## Searching films with (001) faces for a chosen electron affinity

Among 13 films with (001) faces, we look for one with an electron affinity of 3.1 eV, within 0.1 eV. We calculate candidates one by one with PBE0@PBE in GPAW 26.7.0. PBEsol supplies the relaxed structures on which these calculations rest. From earlier calculations, each candidate has the following band gap:

| candidate | crystal structure | film | band gap (eV) |
|---|---|---|---|
| Hg2P3Cl(001) | C2/c | 11.2 Å | 1.115 |
| BaSeS3(001) | P2_1/m | 20.4 Å | 2.622 |
| ZrGeO4(001) | I4_1/a | 5.3 Å | 6.364 |
| Al4GeO8(001) | C2/m | 7.6 Å | 4.404 |
| CaF2(001) | Pnma | 7.0 Å | 9.558 |
| ZrO2(001) | P2_1/c | 7.8 Å | 6.545 |
| MgTa2O6(001) | P4_2/mnm | 9.2 Å | 5.316 |
| Si2Ge(001) | C2/m | 10.0 Å, H-capped | 2.582 |
| YNbO4(001) | P2/c | 7.9 Å | 6.329 |
| AlGaInN3(001) | P2_1 | 9.8 Å | 3.482 |
| ZrHfO4(001) | P2_1 | 5.2 Å | 5.125 |
| WPbO4(001) | I4_1/a | 9.0 Å | 5.081 |
| GeO2(001) | P4_12_12 | 9.0 Å | 4.809 |

Among films with (001) faces, a larger band gap mostly goes with a smaller electron affinity, according to earlier results. This guides our next pick. We begin the search with BaSeS3(001) and obtain 3.3 eV. We need a lower value, so we choose AlGaInN3(001), with a larger band gap of 3.482 eV. Its result is 3.9 eV. The value for AlGaInN3(001) departs from the target, against expectation. We keep in mind that the band gap is only a guide, and go on. Since the value lies above the target, we move to a larger band gap and take GeO2(001), at 4.809 eV. It yields 5.1 eV. The result for GeO2(001) moves away from the target, against the rule of thumb, so the band gap does not decide everything. We need a lower value, so we choose CaF2(001), with a larger band gap of 9.558 eV. Its result is 0.7 eV. The last two results, on a straight line, place the target at a band gap near 6.968 eV. ZrO2(001) lies closest with 6.545 eV and gives 2.2 eV. Since the value lies below the target, we move to a smaller band gap and take WPbO4(001), at 5.081 eV. It yields 3.1 eV. This is the crystal we are looking for, so the search stops here.